We seek, among 12 crystals that contain oxygen, a crystal with a band gap of 2.4 eV to within 0.2 eV. Each candidate is calculated in turn with LDA, using SIESTA.

The table below gives the mean nearest-neighbour distance of every candidate, taken from earlier calculations.

| candidate | mean nearest-neighbour distance (Å) |
|---|---|
| KLi3Nb4O12 (R3) | 1.961 |
| Pb2SeO (P-4m2) | 2.735 |
| Ca4Se3O (Pm-3m) | 2.804 |
| BaPbO3 (R3m) | 2.311 |
| MgZn2CdO4 (P3m1) | 1.971 |
| LiO (P6_3/mmc) | 1.773 |
| CO2 (I-42d) | 1.390 |
| CoO (P4_2/mmc) | 1.842 |
| TaNbO4 (Pmmm) | 1.995 |
| MgCd3Cu2O6 (P31m) | 1.990 |
| ZrSi4Sn3S2O14 (Pm) | 1.739 |
| Li3PO4 (Pmn2_1) | 1.682 |

Earlier results for crystals that contain oxygen show that those with a larger mean nearest-neighbour distance mostly have a smaller band gap. This guides the choice among the candidates.

Taking MgZn2CdO4 as the first candidate, we obtain a band gap of 0.3 eV.

Being too low, this points towards a smaller mean nearest-neighbour distance. The candidate ZrSi4Sn3S2O14, with a mean nearest-neighbour distance of 1.739 Å, gives 0.9 eV.

To raise the result, a crystal with a smaller mean nearest-neighbour distance is chosen, namely CO2 at 1.390 Å, and it yields 7.5 eV.

Joining the last two results by a straight line suggests a mean nearest-neighbour distance of about 1.660 Å for the target. Among the crystals not yet calculated, Li3PO4, with 1.682 Å, lies nearest, and its result is 6.2 eV.

Taken together, the results so far and the rule that guided the search place the wanted crystal at a mean nearest-neighbour distance between 1.682 Å and 1.739 Å. None of the candidates not yet computed falls within that interval, so the search ends here without a match. The closest result was that of ZrSi4Sn3S2O14, at 0.9 eV.